Picking one of the crystals that contain palladium by its density

Out of 9 crystals that contain palladium, we wanted the one whose density is 12.59 g/cm³, give or take 0.10 g/cm³. Each candidate was calculated in turn with EAM, using LAMMPS. What we did know from the start is the mean atomic mass of each crystal:

| candidate | structure | mean atomic mass (u) |
|---|---|---|
| Pd2Pt | P-3m1 | 135.97 |
| TaPd8 | I4/mmm | 114.70 |
| CoNiPd2 | P-6m2 | 82.62 |
| FeCo3Ni3Pd | P4mm | 64.39 |
| Fe2CoPd3 | Amm2 | 81.65 |
| NiPd3 | P6_3/mmc | 94.49 |
| Fe3CoCuPd | Amm2 | 66.07 |
| Fe2Ni8PdPt | Pm | 73.56 |
| CoPd | WC type | 82.68 |

The choice is guided by earlier results for crystals that contain palladium: in those, a higher mean atomic mass mostly came with a higher density.

The first candidate is Fe3CoCuPd, and its density comes out at 8.90 g/cm³. The value is too low. Going to a higher mean atomic mass leads to TaPd8 at 114.70 u, which gives 12.57 g/cm³. This is close enough to the target of 12.59 g/cm³, so the search ends here, after two runs.